The task is to find, among 12 films that contain silicon, a crystal whose work function is 4.193 eV within 0.020 eV. I run PBEsol in VASP for one candidate after another. Before starting, I list the mean nearest-neighbour distance of the candidates, which earlier calculations have already provided.

```
candidate,crystal structure,film,mean nearest-neighbour distance (Å)
NiRuSi2(001),P2_1,9.1 Å,2.354
ZrNiSi2(100),Pmn2_1,3.8 Å,2.403
CoNiIrSi6(100),I4mm,7.7 Å,2.307
CoNiSi2(110),P4/mmm,9.8 Å,2.340
Ti2Ag2SiGe(100),Pmn2_1,5.7 Å,2.546
MgIr2Si(110),Heusler,6.3 Å,2.529
ZrHf2TaSi4(100),–,"11 Å, Ta at the surface",2.612
NiPtSi2(100),Pmn2_1,10.5 Å,2.309
NiPdSi2(110),Pmm2,6.8 Å,2.354
NiPtSi(110),half-Heusler,5.8 Å,2.332
MoSi2(001),I4/mmm,3.9 Å,2.477
NiSiGe(110),half-Heusler,5.9 Å,2.363
```

To pick candidates, I rely on what earlier results show for films that contain silicon: those with a larger mean nearest-neighbour distance mostly have a smaller work function.

I start with NiRuSi2(001). The calculation gives 4.452 eV.

Too high. The next candidate should have a larger mean nearest-neighbour distance, so I pick MoSi2(001) (2.477 Å), which gives 4.419 eV.

The result is above the target. I therefore choose Ti2Ag2SiGe(100), with a larger mean nearest-neighbour distance of 2.546 Å, and get 4.343 eV.

This is too high, so I take a crystal with a larger mean nearest-neighbour distance next: ZrHf2TaSi4(100), whose mean nearest-neighbour distance is 2.612 Å. It gives 4.199 eV.

So this crystal is the one I wanted, and I stop here.